This section seeks the biaxial strain in the plane normal to [001] that brings the volume per atom of Pb (fcc) to 29.60 Å³ within 0.02 Å³, using a series of PBEsol calculations in the unnamed plane-wave code. The set of settings at which calculations were possible is limited to -3, -2.5, -2, -0.5 and 0 %.

The first calculation, at 0 %, gives 30.03 Å³. The search has so far produced a value that is too high. As stretching a crystal usually gives it more volume, the next run is made at −2 %, which returns 29.75 Å³. A straight line through the preceding two runs meets the target at approximately −3.07 %. Since −3 % is the nearest setting available, the calculation is made there, giving 29.59 Å³. The target is thus reached within the tolerance, and the search ends here.

The complete sequence of runs is given in the table that follows, beginning with the earliest.

| strain (%) | volume per atom (Å³) |
|---|---|
| 0 | 30.03 |
| −2 | 29.75 |
| −3 | 29.59 |